The task is to find the biaxial strain in the (110) plane at which Fe2CoGe (F-43m) has a volume per atom of 11.01 Å³, within 0.03 Å³. The runs use PBEsol in VASP 6.6.1. Runs can be done only at -2, -1, 0, +1 and +2 %.

At 0 %, the first run gives 11.17 Å³. So far the result is too high, and stretching a crystal usually gives it more volume. This points to -2 % as the next setting. It gives 10.90 Å³. Drawing a straight line through the last two results puts the target at about -1.2 %, so -1 % is run next and gives 11.03 Å³. Since this lies within the tolerance of the target value, no further runs are needed.